## Biaxial strain in the (0001) plane and the minimum direct gap of WMoSe2S2 (P-6m2)

We seek the biaxial strain in the (0001) plane for which the calculated minimum direct gap of WMoSe2S2 (P-6m2) equals 1.10 eV within 0.01 eV. All runs use LDA in GPAW 26.7.0. The structures used here come from an earlier relaxation with PBE+D3(BJ). The setting can take only the values -1, -0.5, 0, +0.5 and +1 %, and each run uses one of these.

The first run, at 0 %, gives 1.17 eV. This is too high. One run does not show which direction to take, so a second run is made at −0.5 %, giving 1.24 eV. A straight line through the last two runs reaches the target at about +0.50 %. The nearest available setting is +0.5 %, which gives 1.10 eV. Since this value is within the tolerance, no further run is needed. In total, the search took three runs.